# TiO2 (P4_2/mnm): setting the mean nearest-neighbour distance by shear strain between [100] and [001]

The question is which shear strain between [100] and [001] brings the mean nearest-neighbour distance of TiO2 (P4_2/mnm) to 1.918 Å, within 0.001 Å. Calculations with LDA in CP2K answer it. The available settings are 0, +1.5, +3 and +4.5 %. No others can be run.

Run one is at +1.5 %. It gives 1.924 Å.

Too high. A probe at +4.5 % is needed to find the direction. It yields 1.914 Å.

Fitting a straight line to the last two points puts the target at about +3.3 %. The run at +3 %, the nearest option, gives 1.919 Å.

The value falls inside the tolerance. The search took three runs in all.